For Al4Se3S (P3m1), which biaxial strain in the (0001) plane gives a band gap of 1.14 eV, within 0.01 eV? We answer this with calculations in SIESTA, using PBEsol+D3. A run may be requested at -1.5, -1, -0.5 and 0 %, but not at any other setting.

At 0 %, the starting point, the result is 1.10 eV. With the first run already at an end of the range and its value too low, there was just one direction left to go. Moving that way to -1 % gave 1.18 eV.

A straight line through the last two runs reaches the target at about -0.50 %. The nearest available setting is -0.5 %, which gives 1.14 eV. Since this is close enough to 1.14 eV, the search ends at this point.